Formation energy across crystals that contain gallium: searching for a target value

To find which of 11 crystals that contain gallium has a formation energy of −0.23 eV/atom within 0.01 eV/atom, I calculated the formation energy for one candidate at a time with PBE in VASP 6.6.1.

For each candidate the mean atomic mass is already available:

| candidate | mean atomic mass (u) |
|---|---|
| Zr6Ga16FeOs6 (Fm-3m) | 99 |
| TbGa6Fe6 (Immm) | 70 |
| Al2Ga2InAsP4 (Cm) | 51 |
| AlGa2PN2 (Cm) | 38 |
| GaBi3Br3 (Pm-3m) | 134 |
| MnGa (P4/mmm) | 62 |
| AlGa3In4N8 (Pm) | 50 |
| La3Ga2Co2 (Pbcm) | 96 |
| ScGa6InN8 (P-42m) | 43 |
| Al2Ga2InP5 (Imm2) | 46 |
| YGaN2 (R-3m) | 47 |

Among crystals that contain gallium, a higher mean atomic mass has mostly gone together with a higher formation energy in earlier results, and we can use that to pick candidates. Starting with Zr6Ga16FeOs6, the result is −0.33 eV/atom. That is too low, so the next candidate should have a higher mean atomic mass: GaBi3Br3, with 134 u. It gives −0.23 eV/atom. So this crystal is the one, found after two runs.